We want to find the shear strain between [010] and [100] at which ZrTi2Pb3O9 (Cmm2) has a minimum direct gap of 4.179 eV, give or take 0.020 eV. To get there, we run HSEsol in the unnamed code. The geometries come from an earlier relaxation with PBE. Keep in mind that the choices are 0, +2.25, +4.5 and +6.75 %. We can't do a run at any other setting.

At +4.5 %, the result is 4.069 eV. That's too low, and from one run we can't tell which way to go, so we try +2.25 %. It gives 4.189 eV. So we're within the tolerance, and that ends the search. For the record, interpolation between the runs puts exactly 4.179 eV at about +2.44 %.